For Zr2ZnInNi (Cmmm), the lattice parameter a should come to 10.130 Å, within 0.010 Å. Calculations with PBE in VASP determine the pressure needed. Calculations are available only at the following settings: 0, 2.5, 5 and 10 GPa.

The search begins at 0 GPa, with a result of 10.266 Å. So far the result is too high. It is known that pressure usually shortens the lattice parameters. The search therefore continues with 2.5 GPa and obtains 10.191 Å. A straight line through the last two runs reaches the target at about 4.5 GPa. The nearest available setting is 5 GPa, which gives 10.123 Å. This lies within the tolerance of the target, so the search ends after three runs.